I wanted to know at which pressure the basal-plane Drude plasma energy of Ti (hcp) would come to 3.97 eV, within 0.01 eV. This was worked out with PBEsol calculations in VASP 6.6.1. The only settings at which runs could be carried out were 0, 1.5, 3 and 4.5 GPa.

I started at 0 GPa, which gave 3.93 eV. The value from the first run was too low, and that run had been made at one end of the range of settings. This left only settings on one side, and of these 3 GPa was run next, giving 4.00 eV. A linear estimate from the last two runs put the target at about 1.7 GPa. The closest setting available was 1.5 GPa, and the run there gave 3.97 eV. Since this lay within the tolerance, no further runs were needed, and three runs had been made in total.